To locate the shear strain between [110] and [001] at which MgO (rock salt) attains a band gap of 5.81 eV within 0.01 eV, we performed r2SCAN+D4 calculations in VASP at several settings. Within the present set of calculations, the setting can take only the values 0, +1.5, +3 and +4.5 %, and values in between are not accessible.

We begin at +3 %, where the calculation yields 5.68 eV.

This value is too low, and since a single run does not show which way to go, a second run is made at 0 %. It gives 5.81 eV. The result therefore agrees with the target of 5.81 eV within the tolerance, and no further runs are needed.